We looked for the share of Se replaced by S that brings the volume per atom of Pb2TeSe (Cm) to 30.8 Å³ (tolerance 0.1 Å³), calculating with PBEsol in VASP. Only 0, 33.3, 66.7 and 100 % can be used as settings for the runs.

Starting at 33.3 %, we obtain 30.3 Å³. Too low, but a single run gives no direction, so we added a run at 100 %. It gives 29.4 Å³.

That step went the wrong way, so we tried 0 %, on the other side, which gives 30.8 Å³. That is within the tolerance of the target, so the search stops here.